Control of the density of SrCaO4 (I422) by the strain along [001] under uniaxial stress

Calculations with r2SCAN in the unnamed code are used to find the strain along [001] under uniaxial stress that brings the density of SrCaO4 (I422) to 4.260 g/cm³, within 0.007 g/cm³. Calculations are available only at the following settings: -1.5, 0, +1.5 and +3 %.

The search begins at 0 %, with a result of 4.214 g/cm³.

Because stretching a crystal usually lowers its density and the value so far is too low, -1.5 % is the setting to try next. It gives 4.260 g/cm³. The value falls inside the tolerance around the target, 4.260 g/cm³, and the search ends.